Below, the pressure is varied for KTaO3 (cubic perovskite) until its lattice parameter a lies within 0.006 Å of 3.965 Å. The calculations were done in UPET with PET-OMat-S. Calculations are available only at the following settings: 0, 5, 10, 15 and 20 GPa.

The search begins with a run at 0 GPa. The result is 4.027 Å. The value so far is too high. Since pressure usually shortens the lattice parameters, the next run moves to 5 GPa, which gives 3.993 Å. The last two runs, joined by a straight line, point to about 9.1 GPa. The nearest available setting is 10 GPa. It gives 3.962 Å. With this result the target of 3.965 Å is met, and the search ends.